Tuning the mean nearest-neighbour distance of CuPt (R-3m) by biaxial strain in the (0001) plane

For CuPt (R-3m), the biaxial strain in the (0001) plane is sought at which the mean nearest-neighbour distance equals 2.6761 Å to within 0.0005 Å. The calculations employ PBE and were run in CP2K 2026.2. Only the settings -1, -0.5, 0, +0.5 and +1 % are open to calculation in the present work.

The initial run was made at 0 % and produced 2.6807 Å. To determine the direction of change, given that the value is too high, a second run was made at -0.5 %. It produced 2.6833 Å. A linear estimate from the last two results places the target at about +0.88 %. The run was made at +1 %, the closest setting available, and yielded 2.6758 Å. The search is therefore complete, having required three runs in total.